For In6Sb5N (P31m), the biaxial strain in the (0001) plane is sought at which the density comes to 6.20 g/cm³ (within 0.02 g/cm³). The runs use r2SCAN in VASP. The accessible settings are limited to -3.6, -2.4, -1.2 and 0 %.

First run: 0 %, giving 5.87 g/cm³.

So far the value is too low, and stretching a crystal usually lowers its density. Hence the next run uses -2.4 %. Result: 6.09 g/cm³.

By a straight line through the last two points, the target lies at about -3.6 %. -3.6 % is nearest and gives 6.20 g/cm³.

That is within the tolerance. The search stops here, after three runs.